We look for the strain along [100] under uniaxial stress that brings the minimum optical phonon frequency of TiAl (P4/nmm) to 104.08 cm⁻¹, with a tolerance of 0.60 cm⁻¹. Each run uses PBEsol in GPAW. Only the settings -1.5, -1, -0.5 and 0 % are available for runs.

At 0 %, the first calculation yields 106.83 cm⁻¹. The first value is too high, and the setting behind it already lies at the edge of the range. The remaining candidates all lie on one side, and -1 % comes next. It yields 99.75 cm⁻¹. A linear estimate from the last two runs points to about -0.39 %. You take the closest setting, -0.5 %, and get 103.69 cm⁻¹. With this result the search is complete.